Which of the 12 crystals of space group Pmmm that contain silicon has a density of states near the Fermi level of 0.49 states/eV per atom, within 0.01 states/eV per atom, is found by calculating candidates in turn with r2SCAN in GPAW 26.7.0. The table below gives the known mean atomic mass of each candidate.

| candidate | mean atomic mass (u) |
|---|---|
| Ti2VMoSi4 | 44.4 |
| TiVSi2 | 38.7 |
| Ti3TaSi2Ge2 | 65.7 |
| ZrTaSiGe | 93.2 |
| Ti3VSi2Ge2 | 49.5 |
| Ti2SiGe | 49.1 |
| ZrMoSiGe | 72.0 |
| Ti3VSi4 | 38.4 |
| Ti2V2PdSi3 | 48.5 |
| TiTaSiGe | 82.4 |
| ZrTiSi2 | 48.8 |
| ZrHfSiGe | 92.6 |

The choice is guided by earlier results for crystals of space group Pmmm that contain silicon: in these, a higher mean atomic mass mostly comes with a lower density of states near the Fermi level.

First candidate: Ti2SiGe, with 0.53 states/eV per atom. Since the value exceeds the target, we move to a higher mean atomic mass and take Ti3TaSi2Ge2, whose mean atomic mass is 65.7 u. The result is 0.53 states/eV per atom. Too high, so a higher mean atomic mass is chosen: TiTaSiGe, at 82.4 u. Result: 0.43 states/eV per atom. Linear estimate: mean atomic mass about 72.4 u. Nearest remaining candidate: ZrMoSiGe, 72.0 u. Result: 0.52 states/eV per atom. The search ends without a match. From the results so far and the rule that guided the search, the wanted crystal should have a mean atomic mass between 72.0 u and 82.4 u, but none of the untried candidates falls in that interval. The closest result was that of ZrMoSiGe, at 0.52 states/eV per atom.